Finding the biaxial strain in the (001) plane that gives LuYZrTa (Pmm2) the wanted density of states near the Fermi level

At what biaxial strain in the (001) plane does the density of states near the Fermi level of LuYZrTa (Pmm2) come to 1.21 states/eV per atom, within 0.01 states/eV per atom? This is settled by calculations with SIESTA 5.4.2 using PBEsol. The structures had been optimised beforehand with r2SCAN, a different method from that of the present calculations. Calculations are available only at -2.25, -1.5, -0.75 and 0 %, so the answer has to be drawn from these settings.

Starting at −1.5 %, one obtains 1.16 states/eV per atom. This value is too low, and since a single run cannot show which direction to take, a second run is made at −2.25 %, giving 1.21 states/eV per atom. This value is within the tolerance of the target, so no further runs were needed, and the search was complete after two runs.